Looking among 10 crystals that contain beryllium for a Young's modulus of 56.88 GPa within 8.00 GPa. Young's modulus is calculated for one candidate at a time, with PBE in the unnamed code.

The volume per atom of each candidate is known from earlier calculations.

```
candidate            volume per atom (Å³)
ZnBe3Te2SeS (Cm)                   20.676
BeCd2Se2S (I-4m2)                  23.941
CaBe3O4 (I-42m)                     8.933
HfBe5 (P6/mmm)                     10.160
Be2CdHgS4 (P3m1)                   19.894
Be3PbO4 (P-62c)                    10.613
BeCdSn2P4 (I-4)                    22.969
ZrHfBe10 (P6/mmm)                  10.272
Ti8Mn4BeOs3 (Pm-3m)                13.883
Be3CoO4 (I-42m)                     8.117
```

For crystals that contain beryllium, earlier results link a larger volume per atom mostly to a lower Young's modulus, which guides the next choice.

The first candidate, CaBe3O4, gives 150.31 GPa.

The result is too high, so Be2CdHgS4 follows, its volume per atom larger at 19.894 Å³. Result 72.20 GPa.

Linear estimate from the last two results: volume per atom about 22.044 Å³. Closest remaining is BeCdSn2P4, at 22.969 Å³, giving 94.69 GPa.

Against the rule of thumb, BeCdSn2P4 lies further from the target. Volume per atom is not the whole story. Continuing. To bring the result down, BeCd2Se2S was tried, having a larger volume per atom of 23.941 Å³. It gives 60.19 GPa.

This crystal lies within tolerance of the target, and the search is complete.